The question here is at which share of As replaced by Bi the density of LiMgAs (half-Heusler) reaches 3.0 g/cm³, within 0.1 g/cm³. I answered it with PET-OMAD-S calculations in UPET. Keep in mind that we can run it at 0, 25, 50, 75 and 100 %, and at no other setting.

The first run was at 75 %, with a result of 4.8 g/cm³. This is above the target, but a single run doesn't show which way to move. A second run at 25 % gave 3.7 g/cm³. Since the last step helped but didn't go far enough, I continued to 0 %. The result was 3.0 g/cm³. This result is close enough to 3.0 g/cm³, so no further runs are needed. The search took three runs in total.